This study searches for the biaxial strain in the (001) plane that brings the minimum direct gap of Zn3TeS2 (I-4m2) to 1.90 eV, to within 0.01 eV, using HSEsol calculations in the unnamed plane-wave code. The geometries of the crystals come from an earlier relaxation with PBE. Only the settings -4.5, -3, -1.5 and 0 % were available for the runs.

The search begins at -3 %, with a result of 1.84 eV.

To learn which way the value moves, a second run is made at -1.5 %, since the result so far is too low. This run gives 1.90 eV.

This meets the target of 1.90 eV within the tolerance, so the search stops after two runs.